At which biaxial strain in the (100) plane does NbP (I4_1md) have a mean nearest-neighbour distance of 2.527 Å, within 0.002 Å? We answer this question with PET-MAD-S 1.6+D3(BJ) calculations in UPET. For this question, the available settings are -4.5, -3, -1.5 and 0 %, and we cannot compute any values in between.

We begin with a run at −4.5 %, which gives 2.477 Å.

The current value is too low, and stretching a crystal usually moves its atoms apart. The next setting is therefore −1.5 %. It returns 2.510 Å.

A linear estimate from the last two points puts the target at about 0.0 %. The closest setting available is 0 %, and it yields 2.526 Å.

This lies within the tolerance of the target, so the search ends after three runs.